Here is the search for a density of states near the Fermi level of 0.160 states/eV per atom, within 0.010 states/eV per atom, among 10 crystals that contain tin. The density of states near the Fermi level was calculated for one candidate at a time, with r2SCAN+SOC in VASP 6.6.1. These calculations start from structures relaxed earlier with PBE.

Here are the candidates with their mean atomic mass, which we already know:

```
candidate,mean atomic mass (u)
NaSn2As2 (R-3m),82.05
Ge5Sn (P3m1),80.31
SiGe4Sn3 (P3m1),84.34
NbGe2Sn (P-4m2),89.22
Ge3Sn (P3m1),84.15
GeSn (Fmmm),95.67
Ge7Sn (Pmm2),78.39
LiMgSn (P6_3/mmc),49.98
LiPt2Sn (P6_3/mmc),128.95
Sn3Sb5 (P4mm),120.62
```

For crystals that contain tin, previous results suggest that where the mean atomic mass is higher, the density of states near the Fermi level is mostly higher too. I let that guide the search.

For Ge7Sn, the first candidate, the density of states near the Fermi level came out as 0.020 states/eV per atom.

With the result too low, I turned to GeSn, which has a higher mean atomic mass (95.67 u), and obtained 0.351 states/eV per atom.

A linear estimate based on the last two runs points to a mean atomic mass of about 85.70 u, so I took SiGe4Sn3, whose mean atomic mass of 84.34 u is the nearest remaining. It gave 0.156 states/eV per atom.

So this is the crystal in question, and the search ended after three runs.